We have 15 crystals that contain gadolinium and want one with a formation energy of -2.9726 eV/atom, give or take 0.1000 eV/atom. The formation energy is obtained from SevenNet-0 calculations in SevenNet, for one candidate after another.

The following table collects the volume per atom of the candidates, as found in earlier calculations.

| candidate | structure | volume per atom (Å³) |
|---|---|---|
| GdGaO3 | R3c | 11.8 |
| Gd2GaAu2Bi | P-6m2 | 23.8 |
| GdGaO3 | R-3c | 11.6 |
| GdYN2 | P4/mmm | 15.2 |
| Gd2AuAs4 | P-4m2 | 22.3 |
| Gd2TiN3 | Immm | 13.3 |
| Gd2GaAu2Sb | P-6m2 | 23.4 |
| SrGdCu10 | P6/mmm | 15.6 |
| ThGd | CsCl type | 31.9 |
| GdMn2AlAs | I4mm | 16.8 |
| NaGdTi2O6 | I-42m | 11.4 |
| GdLu4Y3O12 | Pm | 13.7 |
| GdY3Sc4O12 | Pm | 12.6 |
| GdZn2 | cubic Laves | 19.5 |
| Gd3TiC | Pm-3m | 25.1 |

Among crystals that contain gadolinium, a larger volume per atom has mostly gone together with a higher formation energy in earlier results, and we use this to choose.

1. The search begins with Gd3TiC, which gives 0.0578 eV/atom.
2. The value exceeds the target, so we turn to a crystal with a smaller volume per atom. For NaGdTi2O6, at 11.4 Å³, the result is -3.0279 eV/atom.

Since the result lies within the tolerance, this is the crystal sought and no further candidates need checking.